Search among point defects in crystals that contain arsenic for a target change in volume per atom

Starting from 11 point defects in crystals that contain arsenic, candidates were calculated one by one with GFN1-xTB in tblite to find one with a change in volume per atom of 1.90 %, within 0.20 %. The distance to the site's neighbours of each candidate was known from earlier calculations and is listed below.

| candidate | crystal structure | defect | mean distance to neighbours (Å) |
|---|---|---|---|
| Al3Ga3As5P | P3m1 | Te-doped, cell of 48 atoms | 2.73 |
| In5AsP4 | R3m | 8.33% Sn | 2.77 |
| GaIn2As2P | P3m1 | Pb-doped, cell of 24 atoms | 2.69 |
| In5As3P2 | R3m | C-doped, cell of 30 atoms | 2.30 |
| Ga2InAsP2 | P3m1 | Se-doped, cell of 24 atoms | 2.61 |
| Ga2AsP | C2 | C-doped, cell of 36 atoms | 2.15 |
| InAs | Imm2 | Zn-doped, +2.25% biaxial strain in the (110) plane, cell of 32 atoms | 2.60 |
| Al2Ga2AsP3 | Fmm2 | Cd-doped, cell of 32 atoms | 2.66 |
| Al5In2As4P3 | R3m | Te-doped, cell of 42 atoms | 2.64 |
| Ga3InAs4 | P3m1 | Sb-doped, cell of 48 atoms | 2.64 |
| Al3Ga2SbAs4 | R3m | Mg-doped, cell of 30 atoms | 2.54 |

For point defects in crystals that contain arsenic, earlier results indicated that the change in volume per atom is mostly larger where the distance to the site's neighbours is larger. This was used to pick candidates.

First, Sb-doped Ga3InAs4 was calculated, giving 0.77 %.

The result was below the target, and the next candidate was chosen with a larger distance to the site's neighbours. This was Te-doped Al3Ga3As5P (2.73 Å), which gave 2.28 %.

A straight line through the last two results put the target at a distance to the site's neighbours of about 2.71 Å. Of the crystals left, Pb-doped GaIn2As2P came nearest (2.69 Å), and it gave 2.03 %.

This crystal met the target of 1.90 % and was therefore the one sought.